The aim is to find which of 10 films with (11-20) faces has an electron affinity of 3.49 eV, within 0.07 eV. The electron affinity is calculated for one candidate at a time with PBE+D3(BJ) in SIESTA. All structures had previously been relaxed with PBEsol.

For each candidate, the band gap from earlier calculations is given below.

| candidate | crystal structure | film | band gap (eV) |
|---|---|---|---|
| GaInN2(11-20) | P3m1 | 6.7 Å | 1.0 |
| Al2GaIn2As5(11-20) | R3m | 4.1 Å | 1.8 |
| MgZnSeS(11-20) | R3m | 6.0 Å | 2.8 |
| GaAlAs2(11-20) | P3m1 | 12.0 Å | 1.2 |
| Mg3ZnSe4(11-20) | R-3m | 3.8 Å | 3.0 |
| Ga2AsP(11-20) | P3m1 | 5.9 Å | 0.9 |
| In2AsP(11-20) | R3m | 8.5 Å | 1.2 |
| Cs2SnF6(11-20) | P-3m1 | 12.6 Å | 5.1 |
| GaN(11-20) | R-3m | 6.3 Å | 0.7 |
| Na3I2Br(11-20) | P-6m2 | 6.5 Å | 3.8 |

The candidates are films with (11-20) faces. For such films with (11-20) faces, earlier results link a larger band gap with a smaller electron affinity in most cases. The choice relies on this link.

Mg3ZnSe4(11-20) is calculated first and gives 3.18 eV.

Since the value is below the target, a crystal with a smaller band gap is chosen next. This is MgZnSeS(11-20) (2.8 eV), which gives 3.11 eV.

The value for MgZnSeS(11-20) went the wrong way, which shows that band gap does not fully determine the result. The search continues. To bring the value up, GaAlAs2(11-20) is calculated next, with a smaller band gap of 1.2 eV. It yields 3.89 eV.

On a linear estimate, the target corresponds to a band gap of about 2.0 eV. Among the candidates not yet tried, Al2GaIn2As5(11-20) is closest with 1.8 eV. Its result is 3.50 eV.

With this result the target of 3.49 eV is met, and the search stops after four runs.